At which share of Mg replaced by Be does the mean nearest-neighbour distance of Mg2C (antifluorite) reach 2.233 Å, within 0.020 Å? This section answers the question with r2SCAN+D3(BJ) calculations in GPAW. Calculations are available only at 0, 25, 50, 87.5 and 100 %.

The initial run is made at 87.5 % and gives 1.915 Å.

Since the result is too low and its dependence on the setting is not yet known, a second run follows at 25 %. It yields 2.244 Å. This meets the target 2.233 Å within the tolerance, and no further run is needed.